### Dependence of the transverse speed of sound of AlGa3In4N8 (Pm) on share of In replaced by Y

The question addressed here is at which share of In replaced by Y the transverse speed of sound of AlGa3In4N8 (Pm) comes to 3.093 km/s within 0.040 km/s. Calculations with PET-MAD-S 1.6+D3(BJ) in UPET 0.3.1 provide the answer. Calculations are available only at the settings 25, 50, 75 and 100 %.

The first run, at 25 %, gives 3.291 km/s.

The value from the first run, made at the end of the available range, is too high. The search accordingly moves to the settings that remain on one side, beginning with 50 %, which gives 3.107 km/s.

The target of 3.093 km/s is thereby met within the tolerance, and the search ends after two runs.